Task: find the strain along [111] under uniaxial stress at which the density of TaCo3 (Cu3Au type) reaches 11.93 g/cm³, within 0.02 g/cm³. Calculations use EAM in LAMMPS. Runs can only be made at the following settings: -3, -1.5, 0, +1.5 and +3 %.

Run 1 at 0 %: 12.04 g/cm³. The result so far is too high, and stretching a crystal usually lowers its density. On that basis the search continues with +3 %, which returns 11.88 g/cm³. By a linear estimate the target lies at about +2.1 %. The nearest setting, +1.5 %, is run next and gives 11.96 g/cm³. Between +1.5 % and +3 % there is no further setting to try, and the target of 11.93 g/cm³ sits between their results without either being close enough. The nearest value is 11.96 g/cm³, from +1.5 %. Interpolation between the two points puts the target at about +2.1 %.